For Si3SnO8 (Pmmm), the biaxial strain in the (001) plane is varied until the strain normal to the plane equals −0.913 % within 0.100 %. All runs use rigid-ion Morse in LAMMPS 22 Jul 2025. The available settings are limited to -2, -1, +1 and +2 %.

First, −2 % is tried, giving 1.041 %. So far the result is too high. It is known that a crystal that is stretched in a plane usually gets thinner across it. The next setting was therefore −1 %, which gave 0.509 %. The last two runs, joined by a straight line, point to about +1.7 %. At +2 %, the nearest available, −0.929 % is obtained. This is within the tolerance of the target, and the search ends.